Calculations with GFN1-xTB in tblite were run for Al3InP4 (Amm2) to find the strain along [100] under uniaxial stress giving a volume per atom of 22.85 Å³, within 0.01 Å³. Calculations were possible only at 0, +0.75, +1.5 and +2.25 %, so the search was restricted to these settings.

The search began with a run at 0 % and a result of 22.72 Å³.

The result was too low, and it is known that stretching a crystal usually gives it more volume. The search therefore moved to +1.5 %, which gave 22.85 Å³. This met the requirement, and no further runs were made.